Finding the biaxial strain in the (001) plane that gives K2Te (antifluorite) a set strain normal to the plane

Find, with PBE+D3 in GPAW, the biaxial strain in the (001) plane that gives K2Te (antifluorite) a strain normal to the plane of 1.307 % within 0.200 %. Runs are possible only at -2, -1, +1 and +2 %.

A first run at +1 % yields -0.769 %. Value too low. Since a crystal that is stretched in a plane usually gets thinner across it, next: -1 %, giving 0.791 %.

A linear estimate puts the target at about -1.7 %, so -2 % is next and gives 1.601 %. The target 1.307 % lies between the results for -2 % and -1 %, but neither is within the tolerance. Closest is -2 %, with 1.601 %. A straight line between the two reaches the target at about -1.6 %.